For 12 crystals of space group C2, the aim was to find one with a maximum zone-centre phonon frequency without LO shift of 479.39 cm⁻¹, within 40.00 cm⁻¹. The maximum zone-centre phonon frequency without LO shift was obtained one candidate at a time, with PBEsol in VASP. The table below gives the volume per atom for each candidate, as obtained in earlier calculations.

| candidate | volume per atom (Å³) |
|---|---|
| Si3GeO8 | 14.8 |
| ZnAu2SiSe2S2 | 21.6 |
| Si3Ge5Sn2 | 23.8 |
| AlIn3Sb2As2 | 29.8 |
| B3SbO6 | 11.1 |
| Al2Ga2P3Cl3 | 19.9 |
| SiGeSn2O8 | 15.8 |
| Al8Sb4As3P | 25.5 |
| TaNb3P4 | 15.5 |
| HfTi2O6 | 20.8 |
| TeSe5 | 25.4 |
| BiSbTe2Se | 30.5 |

The candidates were chosen with the help of earlier results for crystals of space group C2, in which a larger volume per atom mostly goes together with a lower maximum zone-centre phonon frequency without LO shift.

First, HfTi2O6 was calculated, with a result of 972.65 cm⁻¹. The result exceeded the target, and AlIn3Sb2As2, whose volume per atom was 29.8 Å³, was chosen for its larger volume per atom. It gave 330.65 cm⁻¹. By a linear estimate through the last two results, the target lies at a volume per atom of about 27.7 Å³. Among the remaining candidates, Al8Sb4As3P is closest, at 25.5 Å³, and gave 391.44 cm⁻¹. To bring the result up, Si3Ge5Sn2 was taken next, as its volume per atom of 23.8 Å³ is smaller. It gave 389.00 cm⁻¹. The result for Si3Ge5Sn2 moved away from the target, against the rule of thumb, so the volume per atom is not all that counts. The search was continued. To bring the result up, ZnAu2SiSe2S2 was taken next, as its volume per atom of 21.6 Å³ is smaller. It gave 453.21 cm⁻¹. With this value the target of 479.39 cm⁻¹ is reached within the tolerance, and this crystal was taken as the answer after five runs.